## On the dependence of the electron affinity of PtS2 (single layer) on biaxial strain in its plane

Calculations with PBE, run in GPAW 26.7.0, are used to locate the biaxial strain in its plane at which the electron affinity of PtS2 (single layer) comes to 4.675 eV, with a tolerance of 0.010 eV. Calculations are available at 0, +1.2, +2.4 and +4.8 % and at no other settings.

We begin at +2.4 %, where the calculation yields 4.741 eV. Too high as it stands, the result leaves open which direction to take, so a second calculation follows at +4.8 %. It yields 4.866 eV. A straight line through the last two runs reaches the target at about +1.1 %. The nearest available setting is +1.2 %, which gives 4.682 eV. With this result inside the tolerance, the search stops here, having taken three runs.

For reference, the table below lists every run in the sequence in which it was made.

| strain (%) | electron affinity (eV) |
|---|---|
| 2.4 | 4.741 |
| 4.8 | 4.866 |
| 1.2 | 4.682 |